Biaxial strain in the (0001) plane and the minimum direct gap of LaYAlGaO6 (R3)

For LaYAlGaO6 (R3), the question was at which biaxial strain in the (0001) plane its minimum direct gap would equal 6.077 eV, within 0.080 eV. It was answered with PBE0@PBE calculations run in GPAW. The crystal structures had been relaxed with PBE before these calculations. Only -3, -1.5, 0, +1.5 and +3 % were available as settings for the runs.

At 0 %, the first result was 6.988 eV. The value exceeded the target, and one run alone gave no direction. A run at -3 % followed and gave 7.692 eV. From the last two runs, a linear estimate placed the target near +3.9 %. The closest setting that could be used was +3 %, where the value was 6.110 eV. Since this lay within the tolerance, the search was complete.

The runs described above are collected in the table below, in the order in which they were performed.

```
strain (%)  minimum direct gap (eV)
0                             6.988
-3                            7.692
3                             6.110
```